# Screening crystals of space group R-3m that contain iodine for a target elastic constant C12

We search 9 crystals of space group R-3m that contain iodine for one with an elastic constant C12 of 14.03 GPa. A deviation of up to 1.00 GPa is accepted. Each candidate is calculated in turn with PET-MAD-S 1.6 in UPET.

The formation energy of every candidate is known from earlier calculations. It is shown below.

```
candidate   formation energy (eV/atom)
BaSrI2F2                       -2.9417
Pb2IN                           0.0305
Zn2AsI                         -0.2232
Hg2AsI                         -0.0177
Cs2Rb2PI                       -0.8183
Cs3RbI2Br2                     -2.0002
Na3LiI4                        -1.5768
Li4AgI5                        -1.2801
Cd2AsI                         -0.3607
```

Among crystals of space group R-3m that contain iodine, a higher formation energy mostly goes with a higher elastic constant C12. Earlier results show this. We use it to choose the next candidate.

We start with Cs3RbI2Br2. The calculation gives 4.73 GPa. The result is too low. The search moves to a higher formation energy. The next candidate is Li4AgI5, at -1.2801 eV/atom. It yields 13.71 GPa. This crystal meets the target within the tolerance. No further candidates are needed.